Target: a maximum zone-centre phonon frequency without LO shift of 634.21 cm⁻¹, within 10.00 cm⁻¹. The candidates are 9 crystals of space group R-3. Their maximum zone-centre phonon frequency without LO shift is calculated one by one with rVV10 in the unnamed code.

The table below shows the bulk modulus for each candidate. These values come from earlier calculations.

| candidate | bulk modulus (GPa) |
|---|---|
| ScSiSe3 | 33.1 |
| SiSbTe3 | 26.8 |
| Cu2GeCl6 | 21.7 |
| SiBiTe3 | 26.2 |
| La2MnCdO6 | 136.9 |
| ZrCu2Cl6 | 21.0 |
| InGeTe3 | 27.3 |
| Cu2SnCl6 | 20.6 |
| Li2ReCl6 | 25.0 |

Earlier results for crystals of space group R-3 show a trend. Those with a higher bulk modulus mostly have a higher maximum zone-centre phonon frequency without LO shift. This guides the choice. The rule applies only to crystals of space group R-3. The first candidate is Cu2SnCl6. Its maximum zone-centre phonon frequency without LO shift comes out at 267.55 cm⁻¹. Too low. The next pick is La2MnCdO6, whose bulk modulus is higher, at 136.9 GPa. The result is 635.27 cm⁻¹. That is the crystal looked for. No further candidates are needed.